## Finding the isotropic strain at which CdSe (wurtzite) reaches a target volume per atom

Which isotropic strain gives CdSe (wurtzite) a volume per atom of 27.47 Å³? We accept results within 0.20 Å³. The calculations use the unnamed code with r2SCAN. We can only run the calculation at -4.91, -1.51, 0 and +0.76 %. No other settings are available.

The first run, at -4.91 %, gives 24.82 Å³. The last run gives a value that is too low. The next setting follows from the fact that a stretched lattice has more volume per atom. It is -1.51 %, and it gives 27.58 Å³.

The result lies within the tolerance of the target value. We stop. By interpolation, the setting for exactly 27.47 Å³ is about -1.646 %.